Calculations with r2SCAN in VASP, made for one candidate at a time, are used to identify which of 10 calcium-doped crystals has a change in volume per atom of 0.80 %, within 0.20 %. Earlier calculations give the distance to the site's neighbours of each candidate, as listed below.

| candidate | crystal structure | defect | mean distance to neighbours (Å) |
|---|---|---|---|
| YB6 | Pm-3m | Ca-doped, cell of 28 atoms | 3.0118 |
| K2AuBr4 | P4/mmm | Ca-doped, cell of 28 atoms | 3.1221 |
| LiNbO3 | R3c | Ca-doped, cell of 40 atoms | 2.2686 |
| K2ZrO3 | Pnma | Ca-doped, cell of 24 atoms | 2.5796 |
| SnS2 | I4_1/amd | Ca-doped, cell of 24 atoms | 2.8242 |
| Sr2GeS4 | P2_1/m | Ca-doped, cell of 28 atoms | 2.9928 |
| SrSi2 | I4_1/amd | Ca-doped, cell of 30 atoms | 3.2567 |
| NaCrSe2 | R-3m | Ca-doped, cell of 28 atoms | 2.9325 |
| LaB6 | Pm-3m | Ca-doped, cell of 56 atoms | 3.0446 |
| InSb | zinc blende | Ca-doped, cell of 32 atoms | 3.0213 |

Earlier results for calcium-doped crystals show that those with a larger distance to the site's neighbours mostly have a smaller change in volume per atom, and this guides the choice.

Calculation begins with Ca-doped LiNbO3, which gives 3.26 %. Too high a result leads to Ca-doped K2ZrO3, a candidate with a larger distance to the site's neighbours (2.5796 Å). The calculation gives 4.07 %. Against expectation from the distance to the site's neighbours, the value for Ca-doped K2ZrO3 lies further from the target. Other factors evidently play a part, and the search continues. Because the last result is too high, Ca-doped Sr2GeS4 is chosen next for its larger distance to the site's neighbours, 2.9928 Å. It yields -0.94 %. According to a linear estimate from the last two results, the target corresponds to a distance to the site's neighbours of about 2.8493 Å. The nearest remaining candidate is Ca-doped SnS2, at 2.8242 Å, which yields 4.20 %. A straight line through the last two results places the target at a distance to the site's neighbours of about 2.9357 Å. Of the remaining candidates, Ca-doped NaCrSe2 comes closest (2.9325 Å), and it gives 0.93 %. This crystal is therefore the one sought, and the search ends.